## The share of Te replaced by S required for a chosen density in SrTe (rock salt)

At which share of Te replaced by S does the density of SrTe (rock salt) come to 3.75 g/cm³, to within 0.06 g/cm³? We answer this question with PBEsol calculations in VASP 6.6.1. The admissible settings for a run are 0, 25, 50, 75 and 100 %. No other values can be treated.

The first run, at 25 %, gives 4.67 g/cm³. This value is too high. One run alone cannot show which way to go, so we next calculate at 50 %, with the result 4.38 g/cm³. We have moved the right way but have not yet gone far enough. A run at 75 % gives 4.07 g/cm³. Since the last step moved toward the target without reaching it, we continue to 100 %, where the result is 3.72 g/cm³. The result is within the tolerance, so the target of 3.75 g/cm³ is met and no further runs are needed.